It is to be determined at which share of Ta replaced by Mn the lattice parameter a of Ta (bcc) reaches 3.318 Å, within 0.003 Å. This is answered by calculations with PBE in GPAW 26.7.0. Runs are restricted to the settings 0, 3.12, 6.25 and 12.5 %.

At 6.25 %, a value of 3.292 Å is obtained in the first run. As the value falls short of the target and the direction of change is not yet known, a further run at 0 % is carried out. It yields 3.319 Å.

The search therefore ends, the target of 3.318 Å having been reached within the tolerance after two runs. If the results are interpolated, a value of exactly 3.318 Å corresponds to a setting of about 0.23 %.